Among 11 crystals that contain copper, I searched for one with an elastic constant C12 of 101.12 GPa, to within 6.00 GPa, calculating candidates one by one with SevenNet-0 in SevenNet.

The volume per atom of each candidate is known from earlier calculations:

| candidate | structure | volume per atom (Å³) |
|---|---|---|
| HfZnCu2S4 | I-42m | 20.21 |
| AlNiCu | P3m1 | 12.51 |
| CoCuSbP | P3m1 | 15.73 |
| CuRu | P4/mmm | 13.19 |
| ScAlCu2O4 | P312 | 11.62 |
| Co3Cu2 | P-3m1 | 12.73 |
| CoNiCu2 | I-4m2 | 11.39 |
| Cs2CuAsI6 | Fm-3m | 39.07 |
| MnCuTe2 | R-3m | 21.80 |
| MgAl4CuO8 | F-43m | 9.74 |
| Al3CoCu | P3m1 | 14.16 |

Among crystals that contain copper, a larger volume per atom has mostly gone with a lower elastic constant C12 in earlier results, so I let that guide which candidate to try.

For Cs2CuAsI6, the first candidate, I get 27.16 GPa. That is too low, so I take a crystal with a smaller volume per atom: MnCuTe2, with 21.80 Å³. It gives 43.74 GPa. To bring the value up I go to a smaller volume per atom: CoCuSbP at 15.73 Å³ gives 103.40 GPa. This is the crystal I was looking for.